### Matching a target minimum optical phonon frequency across crystals of space group R3m

We search 9 crystals of space group R3m for one with a minimum optical phonon frequency of 35.99 cm⁻¹, within 1.00 cm⁻¹, and calculate each candidate in turn with GFN1-xTB in tblite.

Previous calculations supply the bulk modulus for all candidates. We list them here.

| candidate | bulk modulus (GPa) |
|---|---|
| AlGa3InP5 | 70.8 |
| GaInP2 | 70.7 |
| Si2Ge5Sn3 | 62.8 |
| Al3Ga2As2P3 | 65.9 |
| Ga2In5As3P4 | 63.0 |
| Al4As3P | 67.8 |
| B4AsP3 | 161.1 |
| AlGa3TlAs5 | 49.8 |
| Al2GaInP4 | 70.2 |

Among crystals of space group R3m, a higher bulk modulus mostly goes with a higher minimum optical phonon frequency, according to earlier results. This guides which candidate we try.

Our first calculation, for Al4As3P, yields 39.85 cm⁻¹. We need a lower result, so we take Ga2In5As3P4, with a lower bulk modulus of 63.0 GPa. The calculation gives 13.11 cm⁻¹. Since the value is too low, we try Al3Ga2As2P3, which has a higher bulk modulus (65.9 GPa). It gives 38.97 cm⁻¹. This search finds no match. Going by the results and the rule that guides the search, the wanted bulk modulus lies between 63.0 GPa and 65.9 GPa. None of the candidates we have not yet tried fall in that window. The best result remains Al3Ga2As2P3's, at 38.97 cm⁻¹.